Using PET-MAD-S 1.6 in UPET 0.3.1, we calculate the density of 9 crystals that contain carbon one at a time until we find one that reaches 4.4 g/cm³ within 0.3 g/cm³.

We already know the mean atomic mass of all the candidates, and it is given in the following table.

```
candidate	structure	mean atomic mass (u)
RuWCN	Pmn2_1	78
Zr6AlSiC4	P-6m2	54
TiVCN	P4/mmm	31
Tl2BC2	I4/mmm	89
Ti6CN5	P2/m	31
LiHgC12	P6/mmm	25
Sn7C	P-43m	105
In2C3N6	R-3c	32
TaC	rock salt	96
```

Our choice is guided by earlier results for crystals that contain carbon, in which a higher mean atomic mass mostly went along with a higher density. The search opens with TaC, whose calculated density is 14.4 g/cm³. As the last result is too high, we pick LiHgC12, whose mean atomic mass of 25 u is lower, and find 3.4 g/cm³. As the last result is too low, we pick In2C3N6, whose mean atomic mass of 32 u is higher, and find 3.8 g/cm³. To raise the result, a candidate with a higher mean atomic mass is selected: Zr6AlSiC4 (54 u), giving 5.8 g/cm³. At this point the search can go no further. The rule we have followed, together with what the calculations have shown, puts the mean atomic mass of the wanted crystal somewhere between 32 u and 54 u, yet none of the remaining candidates lies there. Of everything computed in the four runs, the value for In2C3N6 came closest, at 3.8 g/cm³.